The goal is a band gap of 4.3 eV, within 0.1 eV, among 9 crystals of 5 elements. We calculate candidates one by one with r2SCAN+SOC in the unnamed code.

The table below lists the mean nearest-neighbour distance of each candidate from earlier calculations.

| candidate | structure | mean nearest-neighbour distance (Å) |
|---|---|---|
| Ti2V2Si4As3P | I4mm | 2.53 |
| MgZnSi2Sb2As2 | C2 | 2.48 |
| BaSrHfSnO6 | Pmmm | 2.22 |
| Li2ZnSiSe2S2 | C2 | 2.27 |
| ZnAg2SiSe2S2 | C2 | 2.30 |
| Ta2V2Si4As3P | I4mm | 2.54 |
| MgCuAgSiSe4 | I-4 | 2.39 |
| WPb3BrClO5 | Cmcm | 2.24 |
| Sr2Ti2Sb2OF2 | I4/mmm | 2.42 |

The choice of candidates follows earlier results for crystals of 5 elements, in which those with a larger mean nearest-neighbour distance mostly show a smaller band gap.

First comes WPb3BrClO5, with a result of 2.5 eV. We need a higher result, so we take BaSrHfSnO6, with a smaller mean nearest-neighbour distance of 2.22 Å. The calculation gives 4.3 eV. This crystal meets the target of 4.3 eV, so the search ends after two runs.